The aim is to find, among 11 crystals of space group P1 that contain phosphorus, one with a Debye temperature of 343.60 K, to within 2.00 K. The Debye temperature is calculated with GFN1-xTB in tblite, one candidate at a time. Known values of mean atomic mass for all candidates are as follows.

```
candidate      mean atomic mass (u)
AlGa3In2AsP5                   58.0
AlGa4InAs3P3                   61.5
Al3Ga2InAs4P2                  58.1
Al3Ga3As4P2                    54.3
Al3Ga3AsP5                     43.3
Al3Ga2InAs3P3                  54.4
Al2GaAs2P                      50.8
Al2Ga4As5P                     61.5
AlGa2As2P                      57.9
Ga6In2SbAsP6                   64.4
AlGa5As4P2                     61.4
```

Earlier results for crystals of space group P1 that contain phosphorus show that those with a higher mean atomic mass mostly have a lower Debye temperature, which guides the choice. Candidate one is AlGa2As2P: 283.83 K. The result falls short, so a lower mean atomic mass is tried: Al2GaAs2P, at 50.8 u, gives 337.77 K. Too low, so the search moves to a lower mean atomic mass and takes Al3Ga3AsP5, with 43.3 u. The result is 390.70 K. Search closed without a match. On the results so far and the rule guiding the search, the wanted crystal should have a mean atomic mass between 43.3 u and 50.8 u, but none of the untried candidates falls within that range. The nearest result was that of Al2GaAs2P, at 337.77 K.